Which of the crystals that contain scandium has the Young's modulus we want

Which of 9 crystals that contain scandium has a Young's modulus of 467.51 GPa, to within 10.00 GPa? To find out, the Young's modulus is calculated for one candidate at a time with PET-OMAD-S in UPET.

Here are the candidates alongside their mean nearest-neighbour distance, as found in earlier calculations.

| candidate | mean nearest-neighbour distance (Å) |
|---|---|
| NaLiSc2S4 (P4/mmm) | 2.543 |
| ScPt (CsCl type) | 2.822 |
| Lu2Sc3N5 (Immm) | 2.248 |
| YScPt2Sb2 (P-4m2) | 2.766 |
| YScN2 (C2/m) | 2.280 |
| Sc2AsN (Cm) | 2.209 |
| ScNbB4 (P6/mmm) | 2.007 |
| MgSc2S4 (spinel) | 2.473 |
| Sc2AlBN4 (P4/mmm) | 1.943 |

Looking at earlier results for crystals that contain scandium, a larger mean nearest-neighbour distance generally comes with a lower Young's modulus. This trend, limited to crystals that contain scandium, shapes the search. First up is Lu2Sc3N5: its Young's modulus comes out at 369.35 GPa. Since the value is below the target, a crystal with a smaller mean nearest-neighbour distance comes next. ScNbB4, whose mean nearest-neighbour distance is 2.007 Å, yields 463.66 GPa. That settles it: this is the crystal that meets the target of 467.51 GPa.